A numerical search through crystals of space group R3m that contain arsenic for a wanted volume per atom

Using VASP with PBE, I determine which of 10 crystals of space group R3m that contain arsenic has a volume per atom of 25.604 Å³, to within 0.300 Å³, by calculating one candidate after another. I use the known mean atomic mass of each candidate, given in this table:

| candidate | mean atomic mass (u) |
|---|---|
| Al2In3BiAs4 | 90.71 |
| GaSbAsP | 74.34 |
| CdSiAs2 | 72.58 |
| Al7As3P4 | 38.40 |
| Al3In2As3P2 | 59.73 |
| Al4In4SbAs3P4 | 64.85 |
| ZnSiAsP | 49.84 |
| Al7Sb5As2 | 67.68 |
| Al3Ga2As2P3 | 46.32 |
| Ga4In3As7 | 81.99 |

I guide the choice by a trend seen in earlier results for crystals of space group R3m that contain arsenic: those with a higher mean atomic mass mostly have a larger volume per atom.

1. I begin with Al3Ga2As2P3 and obtain a volume per atom of 21.930 Å³.
2. The value is below the target. I move to Al4In4SbAs3P4, whose mean atomic mass is higher (64.85 u), and obtain 25.727 Å³.

With this crystal the target is met, and I end the search after two runs.